### Adjusting pressure to reach a chosen density in Y2TaNbO8 (P2)

Aim of this series: the pressure giving Y2TaNbO8 (P2) a density of 6.778 g/cm³ within 0.030 g/cm³, found from runs with r2SCAN in VASP. Runs were possible only at 0, 4, 8 and 12 GPa.

The first run, at 0 GPa, gave 6.542 g/cm³. Result too low. Because pressure raises the density, the search moved to 8 GPa, which returned 6.850 g/cm³. The target lay between the results at 0 GPa and 8 GPa, so the next run was at 4 GPa, between them. It gave 6.702 g/cm³. Neither 4 GPa nor 8 GPa gave a result within the tolerance, although the target of 6.778 g/cm³ fell between them and no setting lay between the two. The nearest result was 6.850 g/cm³, from 8 GPa. Interpolating linearly between them gave an estimate of about 6.1 GPa.